Among 8 crystals of space group R32 that contain oxygen, we seek one whose minimum direct gap is 4.33 eV within 0.07 eV, calculating candidates one by one with LDA in VASP. Earlier calculations give the formation energy of each candidate, listed in the table below.

```json
[
  {"candidate": "SrHfAl2O6", "formation energy (eV/atom)": -3.4719},
  {"candidate": "SrZrAl2O6", "formation energy (eV/atom)": -3.4706},
  {"candidate": "SrTiAl2O6", "formation energy (eV/atom)": -3.2479},
  {"candidate": "LaYAl2O6", "formation energy (eV/atom)": -3.7679},
  {"candidate": "HfAl2PbO6", "formation energy (eV/atom)": -2.9983},
  {"candidate": "ScGaO3", "formation energy (eV/atom)": -3.0472},
  {"candidate": "ZrAl2PbO6", "formation energy (eV/atom)": -2.9993},
  {"candidate": "BaZrAl2O6", "formation energy (eV/atom)": -3.3189}
]
```

Earlier results for crystals of space group R32 that contain oxygen show that those with a higher formation energy mostly have a smaller minimum direct gap, and this guides the choice of candidates. Calculation starts with SrZrAl2O6, whose minimum direct gap comes out at 3.60 eV. Since the result falls short of the target, the next choice is LaYAl2O6, whose formation energy of -3.7679 eV/atom is lower. It yields 4.54 eV. This is too high, so a crystal with a higher formation energy is next: SrHfAl2O6, with -3.4719 eV/atom. It gives 3.80 eV. The results so far, read with the rule that directed the search, narrow the formation energy of the wanted crystal to the range from -3.7679 eV/atom to -3.4719 eV/atom. No candidate not yet computed falls within it, so the search ends here after three runs. The best approach to the target of 4.33 eV was 4.54 eV, obtained for LaYAl2O6.